Which thickness of a film with (10-10) faces gives GaAs (wurtzite) an electron affinity of 3.38 eV, within 0.02 eV? Runs with r2SCAN in VASP 6.6.1 are used to find it. Runs are available only at 3.4, 6.9, 10.3 and 13.7 Å.

Run one is at 13.7 Å and gives 3.87 eV.

The starting setting was the most extreme one available. Its value exceeded the target. Settings on the far side do not exist, so the search moved the other way. With 6.9 Å, the value is 3.76 eV.

The last step went the right way but not far enough. The next run is at 3.4 Å. It gives 3.39 eV.

The value 3.39 eV at 3.4 Å lies within the tolerance. The target of 3.38 eV is reached.